### Screening crystals of 5 elements by effective electron mass

Task: which of 11 crystals of 5 elements has an effective electron mass of 0.13 mₑ, within 0.01 mₑ? We calculate the effective electron mass with LDA in SIESTA, one candidate at a time.

For each candidate, the band gap is known from earlier work. Here are the values.

\begin{tabular}{lr}
\hline
candidate & band gap (eV) \\
\hline
ZrSi4Sn3S2O14 (Pm) & 0.9 \\
ZnAl3GaCdO8 (R3m) & 3.0 \\
Mg2ZnHgTe3S (Pmm2) & 0.6 \\
Mg2ZnCdS3O (Pm) & 1.2 \\
Y2AlGa2InN6 (P1) & 2.4 \\
BaZrSnPbO6 (Pmm2) & 3.1 \\
Mg2ZnCdSO3 (Pm) & 0.7 \\
Mg3Zn3TeSe3S2 (P31m) & 1.8 \\
ScZnAlSnN4 (Pm) & 1.0 \\
Sc2AlGaInN5 (Imm2) & 1.4 \\
ZrHfTiGeO8 (I-4) & 3.1 \\
\hline
\end{tabular}

We use a trend from earlier results. In crystals of 5 elements, a larger band gap usually comes with a larger effective electron mass.

The search begins with Y2AlGa2InN6, which gives 0.43 mₑ. This is too high. So we pick a crystal with a smaller band gap: Mg3Zn3TeSe3S2, with 1.8 eV. It gives 0.13 mₑ. This value is close enough to 0.13 mₑ. We have found our crystal.